### The uniaxial strain along x at which WSe2 (P6_3/mmc) reaches a given volume per atom

At what uniaxial strain along x does the volume per atom of WSe2 (P6_3/mmc) come to 18.90 Å³, within 0.03 Å³? This is answered by calculations with PBEsol, carried out in the unnamed plane-wave code. Calculations exist at 0, +0.6, +1.2, +1.8, +2.4 and +3 %. Settings in between were not run.

The search starts at 0 %, where the result is 18.70 Å³. The value so far is too low. Since stretching a crystal usually gives it more volume, the next run uses +1.8 %, which gives 19.03 Å³. The last two runs define a straight line that meets the target at about +1.09 %. The nearest setting available is +1.2 %, where the calculation gives 18.92 Å³. This is within the tolerance, and the search ends after three runs.